**Selecting a crystal from the films with (10-10) faces that contain germanium by its net spin moment per atom**

Calculations with Quantum ESPRESSO 7.5 at the PBEsol level were carried out candidate by candidate to find which of 8 films with (10-10) faces that contain germanium has a net spin moment per atom of 1.020 μB within 0.010 μB. The density of states near the Fermi level of each candidate is known from earlier calculations and is listed in the following table.

| candidate | crystal structure | film | DOS within 0.2 eV of the Fermi level (states/eV per atom) |
|---|---|---|---|
| MnPdGe(10-10) | P-62m | 10.1 Å | 0.45 |
| FeGe(10-10) | P6/mmm | 15.6 Å | 0.84 |
| Mn5Pd3Pt2Ge5(10-10) | – | 10 Å, Pt at the surface | 0.49 |
| Mn5Ni2Pd3Ge5(10-10) | – | 10 Å, Ni at the surface | 0.52 |
| Fe5Ge3Sn2(10-10) | – | 7 Å, Sn at the surface | 0.86 |
| Fe5Ge3Pb2(10-10) | – | 7 Å, Pb at the surface | 0.83 |
| Hf2Mn5Pd3Ge5(10-10) | – | 10 Å, Hf at the surface | 0.70 |
| Fe2Co3Ge(10-10) | P-3m1 | 10.3 Å | 0.65 |

The choice among the candidates is guided by earlier results for films with (10-10) faces that contain germanium, in which a higher density of states near the Fermi level mostly came with a smaller net spin moment per atom.

1. Calculated first, Fe5Ge3Sn2(10-10) has a net spin moment per atom of 0.897 μB.
2. The value lies below the target, and the next candidate, Fe5Ge3Pb2(10-10), has a lower density of states near the Fermi level of 0.83 states/eV per atom. It yields 0.906 μB.
3. On a linear estimate from the two most recent results, the target corresponds to a density of states near the Fermi level near 0.45 states/eV per atom. The closest remaining candidate is MnPdGe(10-10), at 0.45 states/eV per atom. Its result is 1.186 μB.
4. On a linear estimate, the target should be met at a density of states near the Fermi level near 0.68 states/eV per atom. Hf2Mn5Pd3Ge5(10-10), with a density of states near the Fermi level of 0.70 states/eV per atom, is the nearest of the remaining crystals and gives 1.016 μB.

Since this lies within the tolerance, this crystal is the one that was looked for, and four runs were needed in all.